Finding a crystal with a given Fermi velocity among crystals of space group R-3m that contain carbon

The task is to find which of 11 crystals of space group R-3m that contain carbon has a Fermi velocity of 4.05 ×10⁵ m/s, within 0.20 ×10⁵ m/s. For this, the Fermi velocity of one candidate after another is calculated with PBE, using FLEUR MaX-R8.1. A different method, PBEsol, had been used to relax the crystal structures before these calculations were made. The table below gives the known mean atomic mass of all candidates.

\begin{tabular}{lr}
\hline
candidate & mean atomic mass (u) \\
\hline
YTaC2 & 73.47 \\
ScNbC2 & 40.47 \\
CrMoC2 & 42.99 \\
Y2C & 63.27 \\
La2CF & 77.21 \\
Nb2CN & 52.96 \\
Ti2C & 35.91 \\
HfNbC2 & 73.85 \\
ZrWC2 & 74.77 \\
TaWC2 & 97.20 \\
ZrTaC2 & 74.05 \\
\hline
\end{tabular}

For crystals of space group R-3m that contain carbon, the mean atomic mass and the Fermi velocity have mostly risen together in earlier results: a higher mean atomic mass went with a higher Fermi velocity. The next candidate is chosen on this basis. First, Ti2C is calculated, and a value of 2.94 ×10⁵ m/s is found. A higher mean atomic mass should bring the value up, so Nb2CN is chosen, with 52.96 u. Its result is 7.24 ×10⁵ m/s. If a straight line is drawn through the last two results, the target is expected at a mean atomic mass of about 40.31 u. The closest candidate left is ScNbC2 (40.47 u), for which 5.42 ×10⁵ m/s is obtained. The search ends without a match. From the results obtained so far and the rule used to guide the search, the wanted crystal is expected to have a mean atomic mass between 35.91 u and 40.47 u, but none of the untried candidates falls in that range. The closest result, 2.94 ×10⁵ m/s, was obtained for Ti2C.